Which of the crystals of space group Cmmm has the wanted mean nearest-neighbour distance

Goal: a mean nearest-neighbour distance of 2.48 Å, within 0.03 Å, among 10 crystals of space group Cmmm. The mean nearest-neighbour distance comes from PBEsol calculations in VASP, one candidate at a time. The following table gives the known mean atomic mass for every candidate.

```
candidate,mean atomic mass (u)
NbRuO4,43
TaWO4,71
CaZn3Cu2,61
HfSiGe2O8,40
WSO6,39
AuRh3,126
Rb6BrCl5,64
NbFe,74
CoNi2Pt,93
La4PtO8,68
```

For crystals of space group Cmmm, earlier results suggest that a higher mean atomic mass mostly goes with a larger mean nearest-neighbour distance, and the choice of candidates follows this.

Starting with WSO6, the mean nearest-neighbour distance is 1.69 Å. That is too low, so the next candidate should have a higher mean atomic mass: NbFe, with 74 u. It gives 2.59 Å. A straight line through the last two results puts the target at a mean atomic mass of about 70 u. Of those left, TaWO4 comes nearest (71 u). It gives 1.99 Å. Summary after three runs: the search found no crystal. With 2.48 Å as the target, the search rule and the results in hand place the wanted mean atomic mass between 71 u and 74 u, and no remaining candidate has a value there. The closest result was 2.59 Å, for NbFe.